With SCAN in VASP, the density of states near the Fermi level of 11 crystals of space group Pmmm that contain silicon is calculated in turn to find one within 0.004 states/eV per atom of 0.474 states/eV per atom. Before these calculations, all structures had been relaxed with PBE. Known values of mean atomic mass for the candidates:

```
candidate    mean atomic mass (u)
Cu3SiTe                     69.26
TiTaSi2                     71.25
HfTiSi2                     70.63
Ti2SiGe                     49.11
Ta2ZnSi                    113.84
Ti3TaSi2Ge2                 65.75
Zr3NbSi4                    59.86
Zr2TiVSi4                   49.20
TiNbSi2                     49.24
TiVSi2                      38.74
Ti3NbSi4                    43.61
```

Earlier results for crystals of space group Pmmm that contain silicon show that those with a higher mean atomic mass mostly have lower values of density of states near the Fermi level. This guides the choice. The first result, for Zr3NbSi4, is 0.453 states/eV per atom. Too low. Moving to a lower mean atomic mass, the next candidate is Zr2TiVSi4 (49.20 u), which yields 0.472 states/eV per atom. This crystal is the one looked for, found after two runs.